This search looks for the biaxial strain in the (0001) plane that brings the maximum zone-centre phonon frequency without LO shift of NiTe (NiAs type) to 209.1 cm⁻¹ (tolerance 0.6 cm⁻¹). Calculations use LDA in SIESTA 5.4.2. The available settings are limited to -1.5, -1, -0.5 and 0 %, and the answer must be sought among these.

First run at 0 %: 220.9 cm⁻¹. Since the first run already used an extreme setting and its value was too high, the search can only move one way. -0.5 % is next and gives 211.9 cm⁻¹. That moved toward the target but fell short, so a run further on at -1 % gives 211.2 cm⁻¹. Good direction, too small a step. Going further to -1.5 % gives 209.5 cm⁻¹. That is within the tolerance, so the search stops here after four runs.